### Using the pressure to reach a target Drude plasma energy for Li (bcc)

Suppose we need the Drude plasma energy of Li (bcc) to be 7.12 eV, to within 0.01 eV. At which pressure does that happen? Calculations with r2SCAN in the unnamed code can tell us. In this tutorial, the only settings we can run are 0, 0.5, 1 and 2 GPa.

To begin, a run at 0 GPa yields 6.96 eV. At this point the search has one direction open: the first run used an end setting and its value was too low. So 0.5 GPa is next, and it gives 7.04 eV. From the last two runs, a linear estimate puts the target at roughly 1.00 GPa. We take 1 GPa, the nearest available setting, and obtain 7.12 eV. Since this lies within the tolerance, no further runs are needed.